The question for this entry: at which share of Br replaced by Cl does the density of Na3LiBr4 (P-43m) reach 1.6 g/cm³, within 0.1 g/cm³? We answer it with PBE calculations in VASP. Calculations can be done at 0, 25, 50, 75 and 100 %, and at no other setting.

We start at 25 % and get 2.3 g/cm³. That is too high, and a single run does not tell us which way to go, so we make a second run at 0 %. It gives 2.5 g/cm³. Going the other way this time, we run at 50 % and obtain 2.1 g/cm³. Since the last step fell short, the next setting is 75 %, beyond it. It yields 1.9 g/cm³. Going further in the same direction, we run at 100 % and obtain 1.6 g/cm³. The result lies within the tolerance, and we stop the search at this point.

Below is the full list of runs, in the same order as they were made.

| share replaced (%) | density (g/cm³) |
|---|---|
| 25 | 2.3 |
| 0 | 2.5 |
| 50 | 2.1 |
| 75 | 1.9 |
| 100 | 1.6 |